Candidates among crystals of space group P2_1/m with a prescribed minimum direct gap

Among 14 crystals of space group P2_1/m, a crystal with a minimum direct gap of 0.9 eV, within 0.1 eV, is sought. Calculations with rev-vdW-DF2 in VASP are carried out for one candidate after another. The following table lists the candidates together with their formation energy, taken from earlier calculations.

```json
[
  {"candidate": "Pb3TeO6", "formation energy (eV/atom)": -1.1647},
  {"candidate": "Ge4Te2SeS", "formation energy (eV/atom)": -0.1819},
  {"candidate": "CdSnO2", "formation energy (eV/atom)": -1.2249},
  {"candidate": "ZrS3", "formation energy (eV/atom)": -1.4177},
  {"candidate": "MoO3", "formation energy (eV/atom)": -2.0822},
  {"candidate": "Sn2Se3S", "formation energy (eV/atom)": -0.3760},
  {"candidate": "Pb3SeO6", "formation energy (eV/atom)": -1.1481},
  {"candidate": "Mo2Te3Se", "formation energy (eV/atom)": -0.3387},
  {"candidate": "Pb3SO6", "formation energy (eV/atom)": -1.4820},
  {"candidate": "WMoO6", "formation energy (eV/atom)": -2.1470},
  {"candidate": "ZnSnO2", "formation energy (eV/atom)": -1.3441},
  {"candidate": "Ca3SO6", "formation energy (eV/atom)": -2.6341},
  {"candidate": "Sn3SO6", "formation energy (eV/atom)": -1.4904},
  {"candidate": "SnPb2O3", "formation energy (eV/atom)": -1.3224}
]
```

Among crystals of space group P2_1/m, a higher formation energy has mostly been found together with a smaller minimum direct gap in earlier results, and the selection was guided accordingly.

The search begins with Ge4Te2SeS, which gives 0.5 eV. With the result too low, Mo2Te3Se is taken next, as its formation energy of −0.3387 eV/atom is lower. It gives 0.9 eV. The target of 0.9 eV is matched within the tolerance by this crystal, and the search was closed after two runs.